The aim is to find the strain along [0001] under uniaxial stress at which the minimum direct gap of Ga3InSeS3 (P3m1) reaches 1.286 eV, to within 0.010 eV. The minimum direct gap is calculated with rSCAN in GPAW 26.7.0. The structures used had previously been relaxed with PBE+D3(BJ). Calculations are available only at the following settings: -3, -2, -1 and 0 %.

At -2 %, the first run yields 1.374 eV.
The value is too high. As a single run gives no direction, a second is made at -3 %, giving 1.291 eV.
As this falls within the tolerance, the search is complete.